Of 15 crystals of space group R3, one is sought whose band gap is 1.165 eV, within 0.100 eV. Runs use PBE in the unnamed code, one candidate after another. Earlier calculations give the mean nearest-neighbour distance of each candidate, as listed below.

```
candidate      mean nearest-neighbour distance (Å)
ZnSn5Se6                                      2.71
ScAl2GaO6                                     1.93
LuAlGa2O6                                     1.95
HfZnFe2O6                                     1.97
Cu4SiGeSn2O12                                 1.93
GaIn3O6                                       2.07
ScAlGa2O6                                     1.94
VCr2AlO6                                      1.94
Al5In4Ni6                                     2.49
Li2TaPO6                                      1.80
Li2TaSbO6                                     1.98
Li2TaAsO6                                     1.90
LaScAlBiO6                                    2.07
Mg2TiGeO6                                     1.92
Co3RuSi4                                      2.32
```

Earlier results for crystals of space group R3 show that those with a larger mean nearest-neighbour distance mostly have a smaller band gap. This guides the choice here, though the rule is drawn from crystals of space group R3 only. The search starts with Mg2TiGeO6, whose band gap comes out at 3.191 eV. Above the target, so the search moves to a larger mean nearest-neighbour distance. Co3RuSi4, with 2.32 Å, gives 0.000 eV. The result falls short. Choosing a smaller mean nearest-neighbour distance leads to GaIn3O6 (2.07 Å), which gives 1.166 eV. That result meets the target of 1.165 eV, and the search stops after three runs.